Matching a band gap specification within crystals of space group Pbcm

To find which of 10 crystals of space group Pbcm reaches a band gap of 2.24 eV (within 0.20 eV), candidates were run one by one with PBEsol in VASP 6.6.1. For each candidate, the mean nearest-neighbour distance is already known from earlier calculations:

| candidate | mean nearest-neighbour distance (Å) |
|---|---|
| Mn4BC | 2.082 |
| TaTlO3 | 1.986 |
| NaHO | 1.435 |
| AlAg | 2.692 |
| NaHSe | 1.962 |
| NaHS | 1.838 |
| KCNO | 1.622 |
| KTeCN | 1.825 |
| VAgSeO5 | 1.780 |
| CsCSN | 1.810 |

Earlier results for crystals of space group Pbcm show that those with a larger mean nearest-neighbour distance mostly have a smaller band gap. This guides the choice of candidates.

1. NaHO was calculated first and gives 3.40 eV.
2. Too high. Moving to a larger mean nearest-neighbour distance, the next candidate is KCNO (1.622 Å), which gives 4.72 eV.
3. Contrary to the trend, KCNO moves the result away from the target. The search proceeds with mean nearest-neighbour distance as a rough guide only. Next, Mn4BC, picked for its larger mean nearest-neighbour distance of 2.082 Å because the last value was too high. It returns 0.00 eV.
4. Drawing a straight line through the last two points places the target near a mean nearest-neighbour distance of 1.864 Å. NaHS (1.838 Å) is nearest among those left and gives 3.01 eV.
5. A straight line through the last two results puts the target at a mean nearest-neighbour distance of about 1.900 Å. Of the remaining candidates, NaHSe comes nearest (1.962 Å), and it gives 2.20 eV.

That matches the target of 2.24 eV, and the search ends after five runs.